## Finding a crystal with a given maximum atomic spin moment among single layers

This section searches 10 single layers for one with a maximum atomic spin moment of 1.4 μB, to within 0.1 μB. Candidates are calculated one at a time with r2SCAN+D3(BJ) in VASP 6.6.1.

For each candidate, the mean nearest-neighbour distance is already known from earlier calculations. These values are listed below.

| candidate | mean nearest-neighbour distance (Å) |
|---|---|
| MnBi2Te4 | 2.9852 |
| VAgP2Se6 | 2.2963 |
| CoO2 | 1.8569 |
| CrGeTe3 | 2.5844 |
| CuCl2 | 2.2784 |
| VClO | 2.0987 |
| CrSiTe3 | 2.5209 |
| VTe2 | 2.7174 |
| VF4 | 1.8127 |
| TiCl3 | 2.4186 |

Among single layers, earlier results show that those with a larger mean nearest-neighbour distance mostly also have a larger maximum atomic spin moment. This trend guided the choice of candidates.

As a starting point, CrGeTe3 is calculated, giving a maximum atomic spin moment of 3.3 μB. Since the result lies above the target, the next candidate should have a smaller mean nearest-neighbour distance. This is VClO, with 2.0987 Å, and its calculation gives 1.9 μB. By a linear estimate from the last two runs, the target lies at a mean nearest-neighbour distance of about 1.9252 Å. The calculation for the nearest remaining candidate, CoO2 with 1.8569 Å, gives 0.7 μB. After three runs, the search stops here. The mean nearest-neighbour distance of the wanted crystal should lie between 1.8569 Å and 2.0987 Å, as follows from the results gathered so far and from the rule used to guide the search. No untried candidate has a mean nearest-neighbour distance in this range, and the nearest value found was 1.9 μB for VClO.